Task: find, among 17 crystals of space group Cmce, a crystal whose density is 4.764 g/cm³ (tolerance 0.200 g/cm³). Method: PBE, program: VASP 6.6.1, one candidate per run.

Known in advance for every candidate: the mean atomic mass.

| candidate | mean atomic mass (u) |
|---|---|
| V2Zn3O8 | 33 |
| Sr3AlAs3 | 74 |
| Ba2Tl2CuO6 | 77 |
| BaSiN2 | 48 |
| LaTeO | 94 |
| Ga | 70 |
| La2PdO4 | 64 |
| La2NiO4 | 57 |
| SnBi | 164 |
| YBi2 | 169 |
| La2ZnO4 | 58 |
| La2CuO4 | 58 |
| Sn | 119 |
| La2Co3 | 91 |
| Hf2Ni3Si4 | 72 |
| Bi | 209 |
| LaSO | 62 |

For crystals of space group Cmce, earlier results indicate that the density is mostly higher where the mean atomic mass is higher. The choice of candidates follows this trend.

LaSO is calculated first and gives 5.270 g/cm³. To lower the result, BaSiN2 is taken next, with a lower mean atomic mass of 48 u. It gives 5.120 g/cm³. Since the value exceeds the target, we move to a lower mean atomic mass and take V2Zn3O8, whose mean atomic mass is 33 u. The result is 4.691 g/cm³. This crystal meets the target 4.764 g/cm³ within the tolerance, so it is the one sought. The search ends after three runs.